# Looking among crystals that contain gallium for one with a given minimum direct gap

The question is which of 12 crystals that contain gallium has a minimum direct gap of 0.52 eV, within 0.09 eV. The minimum direct gap is calculated for one candidate at a time with PW91 in GPAW 26.7.0. From earlier calculations, the volume per atom of each candidate is already known:

| candidate | structure | volume per atom (Å³) |
|---|---|---|
| GaBP2 | P3m1 | 16.3 |
| ScGaN2 | R-3m | 10.6 |
| Al2GaInP4 | P3m1 | 22.2 |
| GaInP2 | P-4m2 | 23.6 |
| GaInP2 | R3m | 23.7 |
| GaAlP2 | P3m1 | 21.1 |
| GaAlN2 | P-4m2 | 11.4 |
| Ga3As2P | I-4m2 | 23.0 |
| AlGaInP3 | Imm2 | 22.7 |
| Ga4As3P | Pc | 23.2 |
| ScGaN2 | P3m1 | 13.3 |
| AlGaInAs3 | Imm2 | 25.4 |

Among crystals that contain gallium, earlier results indicate that a larger volume per atom usually goes with a smaller minimum direct gap. That trend is used to guide the search.

AlGaInAs3 was calculated first and gives a minimum direct gap of 0.28 eV. That is too low, so the next candidate should have a volume per atom that is smaller: GaInP2 (R3m), with 23.7 Å³. It gives 0.50 eV. This is the crystal we were looking for, so the search stops here.